**Tuning the density of W3MoSe4S4 (Cm) by biaxial strain in the (100) plane**

For W3MoSe4S4 (Cm), the biaxial strain in the (100) plane is adjusted until the calculated density lies within 0.020 g/cm³ of 8.212 g/cm³. All runs use SevenNet-l3i5+D3(BJ) in SevenNet 0.13.0. Runs can be performed at -1.6, -0.8, 0, +0.8 and +1.6 %, and at no other setting.

At 0 % the calculation yields 8.178 g/cm³.

It is known that stretching a crystal usually lowers its density. With the present value too low, the next run uses -1.6 % and gives 8.353 g/cm³.

The results at -1.6 % and 0 % lie on either side of the target. A run at -0.8 %, between them, gives 8.267 g/cm³.

Settings -0.8 % and 0 % are adjacent, and the target 8.212 g/cm³ falls between their results. Neither lies within the tolerance. Closest setting: 0 %, with 8.178 g/cm³. Estimated setting for the target, by linear interpolation: about -0.31 %.